### Crystals of space group Pm-3m screened by effective electron mass

With PBEsol in Quantum ESPRESSO 7.5, 13 crystals of space group Pm-3m are calculated one at a time until an effective electron mass within 0.009 mₑ of 0.203 mₑ is found.

The band gap of each candidate is known from earlier calculations and is listed below.

```
candidate,band gap (eV)
K4BrF3,5.1
Sr4Se3S,2.1
Ba4Se3S,1.9
Mg3ZnO4,2.2
Cs3NaCl4,4.1
K4H3F,3.3
K4Cl3F,4.9
Ca4Se3S,1.9
Ca3ZnO4,1.2
CsK3H4,2.3
Na8S3O,2.0
Rb4IBr3,4.0
K3NaI4,3.5
```

Within crystals of space group Pm-3m, the band gap and the effective electron mass have so far tended to rise together, those with a larger band gap mostly having a larger effective electron mass. This informs the selection. The search starts with Sr4Se3S, which gives 0.377 mₑ. Since the value lies above the target, Ca3ZnO4 is chosen for its smaller band gap of 1.2 eV. Its result is 0.203 mₑ. This is the crystal that was sought, and the search ends.